To pin down the strain along [010] under uniaxial stress at which Ba2Bi2Se3O2 (C2/m) had a transverse strain of -0.226 %, within 0.040 %, a series of PET-MAD-S 1.6 runs was made in UPET 0.3.1. Only a fixed set of settings was available for the simulations: -1.5, -0.75, +0.75 and +1.5 %.

The initial run was made at -0.75 % and gave 0.226 %.

With the current value too high, the search drew on a basic fact: a crystal that is stretched in one direction usually shrinks across it. Following it, the next run was made at +0.75 % and gave -0.220 %. That was close enough to -0.226 %, and the search ended after two runs.